The target is an electron affinity of 3.3 eV for InAs (zinc blende), with a tolerance of 0.1 eV. The setting varied is thickness of a film with (110) faces, and each point is calculated with HSE06 in VASP 6.6.1. The calculations start from structures that had already been relaxed with r2SCAN. Calculations are available only at 4.3, 8.6, 12.9 and 17.2 Å.

A first calculation at 17.2 Å returns 4.2 eV. Too high a value from the first run, made at the outermost setting, leaves one side to search. Running 8.6 Å next yields 3.8 eV.

The last step did not go far enough. Continuing in the same direction to 4.3 Å yields 3.3 eV. The tolerance is met, and the search concludes.